Calculations with PET-OMat-S in UPET 0.3.1 are used to find the strain along the line at right angles to a shortest lattice vector under uniaxial stress at which the film height of SnBiSbTe4 (single layer) matches 11.09 Å, with a tolerance of 0.01 Å. Runs were possible at 0, +1, +2 and +3 % only, and the discussion below is confined to these settings.

The first calculation, at 0 %, gives 11.14 Å. The value obtained at the extreme setting used first is too high. This leaves only the settings on one side to be examined, beginning with +1 %, for which the calculation gives 11.09 Å. With this result, the target of 11.09 Å is met within the tolerance, and the search concludes after two runs.